**Finding the right biaxial strain in the (001) plane for a target effective electron mass of HfTi3O8 (Cm)**

We want to find the biaxial strain in the (001) plane at which HfTi3O8 (Cm) has an effective electron mass of 0.82 mₑ, to within 0.01 mₑ. The calculations use PBEsol in the unnamed code. In this set of calculations, runs are possible at 0, +1.2, +2.4 and +3.6 % and nowhere in between.

We start at 0 % and get 0.68 mₑ. We started at the edge of the range and landed too low. From here the search can only go one way, so we try +2.4 %. This gives 0.73 mₑ. Still short of the target, so we push on to +3.6 %, which gives 0.81 mₑ. This is within the tolerance, and no further runs are needed.

Putting it all together, the runs appear below in the sequence they were carried out.

| strain (%) | electron mass (mₑ) |
|---|---|
| 0 | 0.68 |
| 2.4 | 0.73 |
| 3.6 | 0.81 |